Solution: choosing the pressure that gives VPb2Se2ClO8 (P2_1) its wanted lattice parameter a

Question: which pressure gives VPb2Se2ClO8 (P2_1) a lattice parameter a of 8.16 Å, within 0.02 Å? It is answered by runs with PBEsol in VASP. Only the following settings are available: 0, 2, 4 and 6 GPa.

At 0 GPa, the first run gives 8.32 Å.

So far the result is too high, and pressure usually shortens the lattice parameters. This points to 2 GPa as the next setting. It gives 8.15 Å.

This is within the tolerance, so the search ends here.

For exactly 8.16 Å, interpolation between the runs suggests about 1.88 GPa.